Question: at which biaxial strain in the (0001) plane does the strain normal to the plane of NiS (NiAs type) reach -1.0 %, within 0.2 %? The answer is obtained from PBEsol calculations in VASP 6.6.1. Calculations are available only at -2.4, -1.2, +1.2 and +2.4 %.

Run 1: -1.2 %, result 1.2 %. The result is too high. The next setting, +1.2 %, was taken on the side indicated by the fact that a crystal that is stretched in a plane usually gets thinner across it. It gave -1.1 %.

The deviation from the target -1.0 % is within the tolerance, so the search stops here. Exactly -1.0 % corresponds, by interpolation between the runs, to about +1.10 %.